SnS2 (CdI2 type): locating the number of layers that yields a chosen ionisation energy

The question is at which number of layers the ionisation energy of SnS2 (CdI2 type) reaches 6.933 eV, within 0.010 eV. Calculations with rVV10 in the unnamed plane-wave code are used to answer it. The accessible settings are limited to 1, 2, 3 and 4 layers, and the answer is therefore confined to these values.

The first run, at 3 layers, gave 6.779 eV. As the value is too low and the direction is not yet known, a second point was calculated at 2 layers. The result was 6.880 eV. The last step went in the right direction but not far enough. The next run, at 1 layer, gave 6.927 eV. The result agrees with the target of 6.933 eV within the tolerance, so no further runs are needed. The search took three runs.